The aim is to locate the pressure for which the transverse speed of sound of NbP (I4_1md) comes to 3.80 km/s within 0.01 km/s, using PET-OMAD-S in UPET. Keep in mind that the available settings are limited to 0, 3, 6 and 12 GPa.

At 0 GPa, the first result is 3.76 km/s.

The first run used the setting at the very end of the range, and its result was too low, so the search continued with the settings on the only side left, beginning with 3 GPa. It gave 3.80 km/s. That is within the tolerance of the target, so the search stops here.